Here we're looking for the pressure that gives CrMoSe6 (Pm) a lattice parameter a of 5.7773 Å, within 0.0200 Å. The calculations are done with rVV10 in the unnamed plane-wave code. The runs are limited to 0, 1.5, 3 and 4.5 GPa, with nothing in between.

Our first run is at 0 GPa, and it comes out at 6.0087 Å. The value so far is too high, and we know that pressure usually shortens the lattice parameters. That points us to 1.5 GPa, which gives 5.7883 Å. This result meets the target within the tolerance, and with two runs made, we're finished.